## Screening crystals of two elements for a target effective electron mass

The task was to identify which of 10 crystals of two elements has an effective electron mass of 0.044 mₑ within 0.010 mₑ. The effective electron mass was computed successively for individual candidates with LDA in Elk 10.4.9. Prior to these calculations, the geometries were relaxed with r2SCAN. Earlier calculations provide the band gap for all candidates, as summarised below.

| candidate | band gap (eV) |
|---|---|
| NaBr (rock salt) | 3.8 |
| SrS (rock salt) | 2.3 |
| Na3Sb (Fm-3m) | 0.4 |
| InF (rock salt) | 0.8 |
| SiC (zinc blende) | 1.3 |
| CsAu (CsCl type) | 0.9 |
| Bi2O3 (P-3m1) | 1.1 |
| CaS (rock salt) | 2.2 |
| CdF2 (fluorite) | 2.8 |
| MgS (rock salt) | 2.6 |

The choice of candidates was guided by earlier results for crystals of two elements, in which a larger band gap mostly goes with a larger effective electron mass.

We began with InF, for which the effective electron mass is 0.169 mₑ. Since the result is too high, Na3Sb, whose band gap is smaller at 0.4 eV, was calculated next, giving 0.041 mₑ. This crystal thus satisfies the target of 0.044 mₑ within the tolerance and is the one sought.